The question is which of 9 crystals of four elements has a volume per atom within 0.600 Å³ of 10.269 Å³. Calculations with optB88-vdW in SIESTA 5.4.2 are made for one candidate after another.

Each candidate's mean atomic mass is already available. The values are given below.

| candidate | mean atomic mass (u) |
|---|---|
| YIr2ReSi2 (Cmmm) | 119 |
| Ba2ZrTiO6 (Fm-3m) | 51 |
| HfTi4NbC6 (P3m1) | 45 |
| AlGaIn4As6 (P3m1) | 84 |
| LuNi2B2C (I4/mmm) | 54 |
| LuNi2P2C (I4/mmm) | 61 |
| Ti2TaSi4Ge2 (P2) | 59 |
| AlIn2AsP2 (P3m1) | 66 |
| GaAsTeSe2 (Cm) | 86 |

Among crystals of four elements, a higher mean atomic mass mostly goes with a larger volume per atom, as earlier results show. The search uses this to choose the next candidate.

The first candidate is AlIn2AsP2. Its volume per atom comes out as 25.892 Å³.

Since the result is too high, HfTi4NbC6 is chosen next for its lower mean atomic mass of 45 u. It yields 10.856 Å³.

This crystal is therefore the one that was sought.